Selecting from tantalum-doped crystals for a required substitution energy

The aim is to find which of 12 tantalum-doped crystals has a substitution energy of 0.50 eV to within 0.10 eV. Candidates are taken one at a time and calculated with MACE-MPA-0 in MACE. From earlier calculations, the change in volume per atom of each candidate is already known. The values are listed below.

```
candidate   crystal structure                                                               defect  change in volume (%)
HfTiO4               P2_12_12                                           Ta-doped, cell of 24 atoms                 -0.40
KSrNbPO6                F-43m                                           Ta-doped, cell of 40 atoms                  0.16
TiAu2                  I4/mmm                                           Ta-doped, cell of 27 atoms                  0.14
Ir3RuO8                  Cmmm                                           Ta-doped, cell of 24 atoms                  1.39
HfTi3Si3Ge                 Pm                                           Ta-doped, cell of 32 atoms                  0.17
ZrHf3O8                  Pmm2                                           Ta-doped, cell of 24 atoms                 -0.53
Pa                        fcc                                           Ta-doped, cell of 27 atoms                 -1.11
HfPtSi                   Pnma                                           Ta-doped, cell of 24 atoms                 -1.00
PbTe                rock salt                                           Ta-doped, cell of 32 atoms                 -1.32
TiSi2                    Cmcm                                           Ta-doped, cell of 30 atoms                  0.29
ZrSiO4                  I-4m2  Ta-doped, −3.6% biaxial strain in the (001) plane, cell of 30 atoms                 -0.90
ZrHfN2                  P-6m2                                           Ta-doped, cell of 36 atoms                 -0.88
```

In tantalum-doped crystals, as earlier results show, the substitution energy mostly decreases as the change in volume per atom becomes larger. This served as our guide in the search.

We start with Ta-doped TiAu2, which gives 1.35 eV. To bring the value down, we take Ta-doped TiSi2, which has a larger change in volume per atom (0.29 %). This gives 0.51 eV. This crystal is the one the search was after. Finding it took two runs in total.